Out of 11 crystals that contain selenium, we look for one with an effective hole mass of 0.25 mₑ, within 0.01 mₑ, and compute the effective hole mass one candidate at a time with PBE in VASP.

The table below collects the minimum direct gap of each candidate, as earlier calculations give it.

```
candidate          minimum direct gap (eV)
MgZn4Se5 (R3m)                       1.284
MgZnTeSe (P3m1)                      0.472
Cd3TeSeS (Imm2)                      0.444
Ge3PbSe3S (R3m)                      0.455
Mg6ZnSe7 (R-3m)                      1.391
Cd4SeS3 (P-43m)                      0.865
LiPSe2 (Cc)                          0.962
MgZnSe2 (Cmmm)                       1.771
Mg3CdSe2S2 (P3m1)                    2.051
CsInTeSe (Fmmm)                      1.521
Mg2Zn4Se5S (P3m1)                    1.472
```

Here the minimum direct gap helps us. For crystals that contain selenium, earlier results show that a larger minimum direct gap mostly means a larger effective hole mass, so we pick candidates accordingly.

1. We try Cd3TeSeS first and find 0.15 mₑ.
2. Since we're below the target, we try LiPSe2, with its larger minimum direct gap of 0.962 eV. It gives 0.58 mₑ.
3. We take a linear estimate through the last two results: a minimum direct gap of about 0.564 eV. The best match left is MgZnTeSe, at 0.472 eV, which gives 0.34 mₑ.
4. Too high. We move to a smaller minimum direct gap and take Ge3PbSe3S, whose minimum direct gap is 0.455 eV. It gives 0.25 mₑ.

That matches what we want, so this crystal is our answer.